### Finding the right biaxial strain in the (001) plane for a chosen density in SiSe2 (Ibam)

Calculations with r2SCAN+D3(BJ), run in GPAW 26.7.0, are used here to find the biaxial strain in the (001) plane that brings the density of SiSe2 (Ibam) to 3.715 g/cm³ within 0.010 g/cm³. Runs are possible at -1.5, -0.75, 0, +0.75 and +1.5 %, and at no other settings.

A first calculation is made at +1.5 %. It returns 3.608 g/cm³. It is well established that stretching a crystal usually lowers its density. Given that the current value is too low, 0 % is the natural next choice, and it yields 3.715 g/cm³. This lands close enough to the target of 3.715 g/cm³, and the search stops there.